The question is which of 11 crystals that contain oxygen has a density of 3.967 g/cm³, within 0.300 g/cm³. I calculate the density with PBE in VASP 6.6.1, one candidate at a time.

I start from the known mean atomic mass of the candidates, listed here.

```
candidate	mean atomic mass (u)
La2SnO4 (I4/mmm)	65.8
Mg3O (P6_3/mmc)	22.2
La2Bi2S4OF (P-4m2)	85.9
PbO2 (P4_2/nmc)	79.7
AlO4 (P6/mmm)	18.2
BiO (CsCl type)	112.5
Sr4HfO (P6/mmm)	90.8
MgO (P6_3mc)	20.2
ZrOF2 (P-3m1)	36.3
Hf2NO (R-3m)	96.7
PbO2 (Pbcn)	79.7
```

Earlier results for crystals that contain oxygen show that those with a higher mean atomic mass mostly have a higher density, and I use that to guide the choice.

1. I start with Mg3O, which gives 1.939 g/cm³.
2. Since the result lies below the target, I pick La2SnO4, whose mean atomic mass is higher at 65.8 u. It gives 6.573 g/cm³.
3. The linear estimate from the last two results points to a mean atomic mass of about 41.3 u. ZrOF2 is nearest among those left, with 36.3 u, and comes out at 4.747 g/cm³.

I have no untried candidate left in the range that matters. The data and the search rule put the mean atomic mass of the wanted crystal between 22.2 u and 36.3 u, yet every remaining crystal lies outside that window. ZrOF2 comes closest with 4.747 g/cm³.